Consider 13 crystals of two elements. Using SCAN in GPAW, we calculate the effective electron mass candidate by candidate until one reaches 0.30 mₑ within 0.01 mₑ. From earlier calculations we have the minimum direct gap for each candidate. These values are shown below.

| candidate | structure | minimum direct gap (eV) |
|---|---|---|
| CsF | rock salt | 6.195 |
| CdS | rock salt | 2.369 |
| GeC | P6_3mc | 3.439 |
| ZnS | wurtzite | 2.776 |
| TlF | rock salt | 2.251 |
| Si3Ge | P3m1 | 1.023 |
| RbI | CsCl type | 4.359 |
| CsBr | CsCl type | 5.183 |
| Na3Sb | Fm-3m | 1.020 |
| RbN3 | P4/mmm | 4.261 |
| PbS | rock salt | 0.585 |
| CdSe | zinc blende | 0.950 |
| MgSe | rock salt | 3.436 |

Among crystals of two elements, earlier results show that a larger minimum direct gap mostly goes with a larger effective electron mass. This trend helps us decide which candidate to try next.

1. The first candidate is CsF, and its effective electron mass comes out as 0.41 mₑ.
2. Since the result is too high, we choose CsBr, whose minimum direct gap of 5.183 eV is smaller. The calculation gives 0.32 mₑ.
3. A linear estimate from the last two points places the target at a minimum direct gap of roughly 4.958 eV. We therefore take RbI (4.359 eV), the nearest of those left, and obtain 0.30 mₑ.

The result meets the condition, so this is the crystal sought, found after three runs.